Using GPAW 26.7.0 with r2SCAN, we screen 14 crystals that contain lithium one by one for a band gap of 6.5 eV within 0.2 eV. Structures were relaxed beforehand with PBEsol.

Known values of mean atomic mass for all candidates are given below.

```
candidate           mean atomic mass (u)
Li4Zn4AsP3 (P-43m)                 38.09
Li8Ga2Au4AsP (Pm)                  68.05
LiLuCu2 (Heusler)                  77.25
LiH2ClO (Cmcm)                     12.08
Li3Ag3BrCl5 (P3m1)                 50.13
K2Li2AsBr (R3m)                    41.15
LiAuCl2 (P4/mmm)                   68.70
Li2CuAgF4 (P-6m2)                  32.66
LiPt7 (Fm-3m)                     171.56
LiHfPd2 (Heusler)                  99.57
Rb2Li2AsBr (R3m)                   56.61
LiGa2Pt (Heusler)                  85.37
LiTaO3 (C2/m)                      47.18
LiIn2AuSe4 (I-4)                   93.68
```

For crystals that contain lithium, earlier results link a higher mean atomic mass mostly to a smaller band gap. This guides the selection.

1. The calculation begins with LiTaO3 and yields 4.7 eV.
2. To raise the result, the next candidate has a lower mean atomic mass: LiH2ClO at 12.08 u, yielding 6.4 eV.

LiH2ClO satisfies the target of 6.5 eV, giving 6.4 eV.